**Finding the biaxial strain in the (0001) plane that gives CdHgS2 (P3m1) a chosen volume per atom**

For CdHgS2 (P3m1), which biaxial strain in the (0001) plane gives a volume per atom of 25.05 Å³, to within 0.04 Å³? Calculations with PBEsol, run in VASP 6.6.1, will tell us. The runs are restricted to -0.75, 0, +0.75 and +1.5 %, and no other settings can be used.

A first run at 0 % yields 25.17 Å³.

Our value is too high. It is known that stretching a crystal usually gives it more volume, so the search continues with -0.75 %. This gives 24.97 Å³.

The target of 25.05 Å³ lies between the results for -0.75 % and 0 %, which are neighbouring settings, but neither result falls within the tolerance. The closer of the two is -0.75 %, with 24.97 Å³. A straight line between the two results would reach the target at about -0.45 %.